We have 10 crystals of two elements and want one whose transverse speed of sound is 2.59 km/s, give or take 0.10 km/s. The transverse speed of sound is calculated with UPET at the PET-OMat-S level, one crystal at a time.

The mean atomic mass is already known for all the candidates. It is listed below.

```
candidate         mean atomic mass (u)
SiGe9 (Imm2)                        68
PtAs2 (Pnnm)                       115
Ge3C (P-3m1)                        57
FePd (P4/mmm)                       81
SrB6 (Pm-3m)                        22
TiB2 (P6/mmm)                       23
Si11Sn (C222)                       36
ScCd (CsCl type)                    79
Nb4C5 (I4/m)                        48
NiMo (P4/mmm)                       77
```

Among crystals of two elements, a higher mean atomic mass has mostly gone with a lower transverse speed of sound in earlier results, and this helps us decide what to try next.

The search starts with NiMo, for which we obtain 3.02 km/s.

Too high. Following the rule of thumb, we move to a higher mean atomic mass and try FePd (81 u), which gives 2.76 km/s.

We are above the target, so we go to PtAs2, whose mean atomic mass is higher at 115 u. This gives 2.45 km/s.

Here the search finishes, and it has not turned up the crystal we wanted. Based on our results and on the rule used to choose candidates, a mean atomic mass between 81 u and 115 u would be expected, but none of the candidates still untried has one. Of everything we computed, PtAs2's value of 2.45 km/s was the closest.